The task is to find, among 13 crystals of space group Amm2 that contain nitrogen, one with a mean nearest-neighbour distance of 2.135 Å within 0.009 Å. Each candidate is calculated in turn with PBEsol in VASP.

The mean atomic mass of each candidate is already known:

| candidate | mean atomic mass (u) |
|---|---|
| Nb3V2N5 | 45.1 |
| YGa3N4 | 44.3 |
| ZrHf2Ti5N4 | 62.0 |
| GaIn5N6 | 60.7 |
| HfTa3CN3 | 96.9 |
| Ta2WN3 | 98.0 |
| TiTaN2 | 64.2 |
| Ta2SN | 102.0 |
| Ba5NaCaLiN2 | 78.5 |
| GePN3 | 29.1 |
| Zr2HfTiN2 | 72.8 |
| TaW2N3 | 98.4 |
| Zr2TiTaN2 | 73.2 |

Among crystals of space group Amm2 that contain nitrogen, a higher mean atomic mass has mostly gone with a larger mean nearest-neighbour distance in earlier results, so the search uses this as a guide. The first candidate is Ba5NaCaLiN2, with a mean nearest-neighbour distance of 2.865 Å. Above the target: a lower mean atomic mass is needed, and GePN3, at 29.1 u, gives 1.686 Å. The straight line through the last two points meets the target at a mean atomic mass near 47.9 u. The candidate closest to this is Nb3V2N5 (45.1 u): 2.132 Å. The search therefore ends here, after three runs, with the crystal that reaches 2.135 Å.